Which of 10 films that contain aluminium has a work function of 4.915 eV, within 0.060 eV? To answer this, we run PBEsol calculations in GPAW, one candidate at a time. Each candidate's mean nearest-neighbour distance is known from earlier calculations. The values are as follows.

| candidate | crystal structure | film | mean nearest-neighbour distance (Å) |
|---|---|---|---|
| AlFe2B2(100) | Cmmm | 8.7 Å | 1.9762 |
| MgAl2Cu(001) | Cmcm | 7.0 Å | 2.4831 |
| CrAlCo2(110) | Heusler | 4.0 Å | 2.2836 |
| AlMoB(001) | Cmcm | 9.3 Å | 2.1409 |
| TaAl(110) | P4/mmm | 11.9 Å | 2.7831 |
| YAlGe(010) | Cmcm | 5.2 Å | 2.8483 |
| AlRu(110) | CsCl type | 4.2 Å | 2.5663 |
| LaAl3Au(100) | I4mm | 6.5 Å | 2.6951 |
| BaAl4(100) | I4/mmm | 11.3 Å | 2.8323 |
| AlAg(11-20) | WC type | 4.4 Å | 2.6252 |

For films that contain aluminium, earlier results link a larger mean nearest-neighbour distance to a smaller work function in most cases, and this guides the choice.

For the first candidate, AlMoB(001), we obtain 4.412 eV. Since the last value is too low, the next candidate is AlFe2B2(100), with a smaller mean nearest-neighbour distance of 1.9762 Å. We obtain 4.957 eV. The search stops here, after two runs, because this crystal meets the target closely enough.